**Matching a wanted minimum direct gap within a set of crystals that contain aluminium**

The target is a minimum direct gap of 0.377 eV, within 0.040 eV, and the candidates are 10 crystals that contain aluminium. Calculations with HSE06+D3(BJ) in VASP are run for one of them at a time. The structures used here were not relaxed with the same method. They had been relaxed earlier with PBE. The following table shows the mean atomic mass, which is known for every candidate.

```
candidate         mean atomic mass (u)
AlIn5P6 (P3m1)                      66
Al6As3P2N (P31m)                    39
AlIn5As6 (P3m1)                     88
Al2SbAs (R3m)                       63
AlIn5N6 (P3m1)                      57
AlIn5Sb6 (P3m1)                    111
AlInSbAs (R3m)                      85
Al5As2P3 (I-4m2)                    38
AlIn3As3P (Pm)                      78
Al4Sb2AsP (Pm)                      57
```

For crystals that contain aluminium, earlier results suggest that where the mean atomic mass is higher, the minimum direct gap is mostly smaller. That points us toward the next candidate.

For AlIn3As3P, the first candidate, the minimum direct gap is 0.985 eV. The result exceeds the target. Next comes AlIn5Sb6, with a higher mean atomic mass of 111 u, and it gives 0.361 eV. This is the crystal we were looking for, and the search ends here.